To find the biaxial strain in the (0001) plane at which SiO2 (P3_121) has a density of 2.56 g/cm³ (within 0.01 g/cm³), I did a series of BKS runs with LAMMPS 22 Jul 2025. We can run at -2.4, -1.2, 0, +1.2 and +2.4 %, but not at anything in between or beyond those.

I started at 0 %, which gave 2.61 g/cm³. Because stretching a crystal usually lowers its density, a value that is too high tells you which side of the range to search. I therefore went to +2.4 % and got 2.51 g/cm³. Drawing a straight line through the last two results gives about +1.2 % for the target. The closest setting I could use was +1.2 %, and there the result was 2.56 g/cm³. That falls within the tolerance, so no further runs were needed.